**Band gap among crystals that contain oxygen**

Which of 9 crystals that contain oxygen has a band gap of 4.75 eV, within 0.07 eV? The band gap is calculated with mBJ in VASP, one candidate at a time. Structure relaxation was done separately, with PBEsol.

Already known for all candidates is the mean atomic mass, listed here:

```
candidate	mean atomic mass (u)
K2ZnS2O6 (R-3m)	27.61
InAsO4 (I4_1/a)	42.29
Si2GeSnO8 (I-4m2)	31.29
Y2GaInO6 (P-3m1)	45.83
TaAlO4 (Cmmm)	45.32
Zn2Al3InO8 (R-3m)	32.47
Ga2PbO4 (Cc)	58.66
YScAl2O6 (I-42m)	28.38
Lu8Te3SO8 (P4/mmm)	97.13
```

We rely on a trend seen in crystals that contain oxygen. There, the band gap is mostly smaller when the mean atomic mass is higher. The trend applies only to crystals that contain oxygen.

1. The search begins with K2ZnS2O6. The result is 6.95 eV.
2. Since the result is too high, the next choice is Ga2PbO4, with a higher mean atomic mass of 58.66 u. The calculation gives 4.76 eV.

Its result lies within the tolerance of the target value, 4.75 eV. This crystal is the one sought.